Finding the biaxial strain in the (0001) plane that gives InAgO2 (R-3m) the wanted phonon-limited electron mobility at 300 K

Here we search for the biaxial strain in the (0001) plane that gives InAgO2 (R-3m) a phonon-limited electron mobility at 300 K of 347.29 cm²/(V s), within 0.90 cm²/(V s). Each run is a calculation with PBEsol in Quantum ESPRESSO. Mobilities combine HSE06 bands (VASP) with GGA electron–phonon couplings (Quantum ESPRESSO). We can only run the calculations at the following settings: -0.5, 0, +0.5 and +1 %. Values in between are not available.

The calculation at 0 % comes first and gives 338.23 cm²/(V s). We are below the target, and one run is not enough to know the direction. So the next run is at -0.5 %, and it gives 347.22 cm²/(V s). This result is within the tolerance, and we are done after two runs.